# The ionisation energy of films that contain antimony: finding a match to a target

Which of 11 films that contain antimony has an ionisation energy of 4.664 eV, within 0.100 eV? The ionisation energy is calculated with PBEsol in VASP, one candidate at a time.

The table lists the band gap of each candidate from earlier calculations.

```json
[
  {"candidate": "SrSb2O6(10-11)", "crystal structure": "P-31m", "film": "10.5 Å", "band gap (eV)": 2.156},
  {"candidate": "AlGa2SbP2(11-20)", "crystal structure": "P3m1", "film": "4.0 Å", "band gap (eV)": 1.671},
  {"candidate": "AlGa2Sb2As(11-20)", "crystal structure": "P3m1", "film": "8.5 Å", "band gap (eV)": 0.684},
  {"candidate": "GaSb(110)", "crystal structure": "zinc blende", "film": "8.6 Å", "band gap (eV)": 0.485},
  {"candidate": "CdSbS2Br(010)", "crystal structure": "C2/m", "film": "7.8 Å", "band gap (eV)": 1.802},
  {"candidate": "BSb(110)", "crystal structure": "zinc blende", "film": "3.7 Å", "band gap (eV)": 0.655},
  {"candidate": "Al3SbAsP(010)", "crystal structure": "Cm", "film": "6.1 Å", "band gap (eV)": 0.150},
  {"candidate": "CaZn2Sb2(10-11)", "crystal structure": "P-3m1", "film": "6.8 Å", "band gap (eV)": 0.481},
  {"candidate": "KAg2SbTe4(100)", "crystal structure": "I-42m", "film": "14.6 Å", "band gap (eV)": 0.470},
  {"candidate": "AlInSbAs(11-20)", "crystal structure": "P3m1", "film": "13.0 Å", "band gap (eV)": 0.769},
  {"candidate": "ZnSb2O6(001)", "crystal structure": "P4_2/mnm", "film": "14.0 Å", "band gap (eV)": 0.674}
]
```

For films that contain antimony, earlier results link a larger band gap to a higher ionisation energy in most cases, which guides the choice of candidate.

The first result, for AlInSbAs(11-20), is 4.920 eV. The value is too high, so BSb(110) is tried next for its smaller band gap of 0.655 eV. It gives 4.837 eV. This is more than the target, which points toward a smaller band gap. GaSb(110), with 0.485 eV, gives 4.532 eV. The results so far and the rule that guided the search place the wanted band gap between 0.485 eV and 0.655 eV, but no untried candidate falls in that range. The closest result, after three runs, was that of GaSb(110), at 4.532 eV.